# Which of the crystals of space group P3m1 has the transverse speed of sound we want

Which of these 11 crystals of space group P3m1 has a transverse speed of sound of 4.221 km/s, within 0.100 km/s? We'll check them one by one, using PET-OMAD-S in UPET.

We already know the volume per atom of each candidate from earlier calculations. Here they are.

```
candidate   volume per atom (Å³)
GaBN2                        8.6
AgAuI2                      33.0
CaMgTe2                     38.1
PdPtPbSb                    21.0
Ge2SnPb                     30.1
Al2InN3                     12.1
Zr2HfC2N                    12.3
BeCd2Te2Se                  28.2
Hg2TeS                      29.9
MgZn2TeSe2                  25.6
SiSn7                       32.7
```

In crystals of space group P3m1, earlier results link the two the other way round. A larger volume per atom mostly means a lower transverse speed of sound. We let that steer the choice.

Let's begin with CaMgTe2. We get 1.174 km/s. Too low. So next we want a smaller volume per atom. That's PdPtPbSb, at 21.0 Å³. It gives 1.554 km/s. The value is too low, so we move to a smaller volume per atom. We take GaBN2 (8.6 Å³) and get 4.942 km/s. Linear estimate: a volume per atom of about 11.2 Å³. Closest remaining: Al2InN3, at 12.1 Å³. Value: 4.147 km/s. Good. This is the crystal we wanted.